Runs at different values of the pressure were performed with PBE in ABINIT 10.8.3 in order to bring the density of PbTiO3 (cubic perovskite) to 8.221 g/cm³, within 0.030 g/cm³. The set of settings for which runs are possible is limited to 0, 3, 6 and 12 GPa.

At 0 GPa, a value of 8.073 g/cm³ is obtained. The last value was found to be too low. This points to the side of 6 GPa, because pressure raises the density, and a value of 8.336 g/cm³ was obtained with that setting. The last two runs define a straight line that meets the target near 3.4 GPa. The closest setting that can be used is 3 GPa, which gives 8.208 g/cm³. The result therefore agrees with the target of 8.221 g/cm³ within the tolerance, so no further runs were made. In total, three runs were required.